## Search among crystals that contain selenium for a given minimum direct gap

This search covers 14 crystals that contain selenium. It seeks a minimum direct gap of 3.76 eV (tolerance 0.08 eV) and calculates it with PBE0@PBE in GPAW for one candidate at a time. Structural relaxation used a different method, r2SCAN+D3(BJ).

The table gives the known mean atomic mass for every candidate.

```
candidate  structure  mean atomic mass (u)
Bi2Se3          R-3m                   131
Ga4TeSe3        P2/m                    80
Al2SeS         P-6m2                    41
InSe           P-6m2                    97
AlSe            C2/m                    53
ZrSn2SeS5       P3m1                    63
WMoSeS3           Cm                    76
Hf2Se3S           Pm                   104
SnSeS           C2/m                    77
GaSe          P6_3mc                    74
GaSe           P-6m2                    74
AlSe           P-6m2                    53
SnSeS         P6_3mc                    77
Mo4Se7S           Pm                    81
```

Earlier results show a pattern for crystals that contain selenium. Those with a higher mean atomic mass mostly have a smaller minimum direct gap, which guides the next pick.

1. Calculated first, ZrSn2SeS5 has a minimum direct gap of 2.85 eV.
2. The result falls short, so the search moves to a lower mean atomic mass: Al2SeS (41 u) yields 3.78 eV.

This is the crystal that was sought, and the search ends.